## Searching crystals of space group P-6m2 for a target formation energy

We searched 14 crystals of space group P-6m2 for one with a formation energy of -1.0812 eV/atom, within 0.0300 eV/atom. Each candidate was calculated in turn with PBE+D3(BJ) in GPAW. For each candidate, the table gives the known mean atomic mass.

```
candidate,mean atomic mass (u)
TaW2MoS8,75.1
VPSe4,66.3
NbMoS4,52.8
TaBiSe4,117.6
VBiP2Br2,80.3
GaTlSeS,96.3
HfW3Se4S4,97.8
PtWTe2S2,116.4
TiWMo2Se8,87.9
LuAsTe2Se2,110.5
W3MoO8,64.6
NbBiSe4,103.0
TaVS4,60.0
VBiSe4,96.0
```

The choice of candidates followed a trend from earlier results for crystals of space group P-6m2. In these, the mean atomic mass and the formation energy mostly rise together.

NbBiSe4 was calculated first. It gives -0.3513 eV/atom. The value is too high. The next candidate, TaW2MoS8, has a lower mean atomic mass of 75.1 u and gives -1.0212 eV/atom. A linear estimate places the target near a mean atomic mass of 72.6 u. The closest remaining candidate is VPSe4, with 66.3 u, which gives -0.2220 eV/atom. For VPSe4, the value went the wrong way. The mean atomic mass alone does not decide the result. To lower the result, we chose NbMoS4, whose mean atomic mass is lower (52.8 u). This gives -1.0874 eV/atom. The target is met by NbMoS4, at -1.0874 eV/atom.